Crystals of three elements: screening by minimum direct gap

This entry searches 10 crystals of three elements for a minimum direct gap of 4.08 eV, allowing a deviation of 0.30 eV. Each candidate is calculated separately with r2SCAN+D4 in the unnamed plane-wave code. The crystal structures had previously been relaxed with PBE, and these calculations were made on the relaxed structures.

The mean atomic mass is already known for each candidate and is listed below:

\begin{tabular}{lr}
\hline
candidate & mean atomic mass (u) \\
\hline
KAlF4 (I-4m2) & 23.68 \\
SrMgF4 (Cmc2\_1) & 31.32 \\
Ga5As2P3 (R3m) & 59.14 \\
CdSO4 (Pmn2\_1) & 34.74 \\
Ga4As3P (R3m) & 66.83 \\
InCuO2 (P6\_3/mmc) & 52.59 \\
SrMgH4 (Cmc2\_1) & 19.33 \\
SrMgCl4 (Cmc2\_1) & 42.29 \\
Mg3ZnO4 (R-3m) & 25.29 \\
Zn2CdO3 (Cmc2\_1) & 48.53 \\
\hline
\end{tabular}

Within crystals of three elements, earlier calculations show that a smaller minimum direct gap mostly accompanies a higher mean atomic mass. Candidates are chosen with this in mind.

Starting with Ga4As3P, one obtains a minimum direct gap of 0.89 eV. Since the value is too low, Zn2CdO3 is calculated next, its mean atomic mass (48.53 u) being lower. The result is 0.66 eV. The outcome for Zn2CdO3 departs from what the mean atomic mass would suggest, moving away from the target. With this in mind, the search is continued. Being too low, this result points to a crystal with a lower mean atomic mass. The choice falls on KAlF4 (23.68 u), which yields 7.24 eV. On a linear estimate from the two most recent results, the target corresponds to a mean atomic mass near 35.61 u. The closest remaining candidate is CdSO4, at 34.74 u. Its result is 3.89 eV. This value agrees with the target of 4.08 eV within the tolerance, so this crystal is the one sought.